For Al3In2As3P2 (R3m), the volume per atom depends on the biaxial strain in the (11-20) plane. The aim is to find the setting that gives 24.281 Å³ within a tolerance of 0.020 Å³, and MACE-MPA-0 calculations in MACE are used for this. Only a limited set of settings is available for the calculations, namely -1.5, -1, -0.5 and 0 %.

At 0 %, the calculation yields 24.442 Å³. It is known that stretching a crystal usually gives it more volume. With the current value too high, the setting is therefore moved to -0.5 %, and 24.291 Å³ is obtained. The target of 24.281 Å³ is thus met at -0.5 %, where 24.291 Å³ is obtained. In all, two runs were needed.